### Reaching a set density in Ti3Mo3Si2C4 (P3m1) by adjusting the biaxial strain in the (0001) plane

Which biaxial strain in the (0001) plane brings the density of Ti3Mo3Si2C4 (P3m1) to 6.31 g/cm³, give or take 0.01 g/cm³? The answer comes from PET-OMAD-S calculations in UPET. The data set covers -0.8, 0, +0.8 and +1.6 % and no intermediate settings.

The first run, at 0 %, gives 6.35 g/cm³.

The value so far is too high. Since stretching a crystal usually lowers its density, the next run uses +1.6 %, which gives 6.26 g/cm³.

The last two runs, joined by a straight line, point to about +0.71 %. The nearest setting available is +0.8 %, and it gives 6.31 g/cm³.

This is within the tolerance, so the search ends here.